## Search over share of Pb replaced by Hf for a target mean nearest-neighbour distance of PbO2 (rutile)

Calculations with r2SCAN+rVV10 in the unnamed plane-wave code are used to find the share of Pb replaced by Hf at which the mean nearest-neighbour distance of PbO2 (rutile) comes to 2.086 Å, within 0.002 Å. Runs are possible at 0, 25, 50, 75 and 100 % and at no other settings.

A first run was made at 0 %, giving 2.154 Å.

The first run was made at an end of the available range, and the value obtained was too high. Only settings on one side therefore remain, and 25 % is used next. A value of 2.108 Å is obtained.

The direction of the last step was correct, but it did not go far enough. At 50 %, further on, 2.094 Å was obtained.

A straight line through the last two runs reaches the target at about 64 %. The nearest available setting, 75 %, was run next and gave 2.087 Å.

The tolerance is met, so the search is ended here.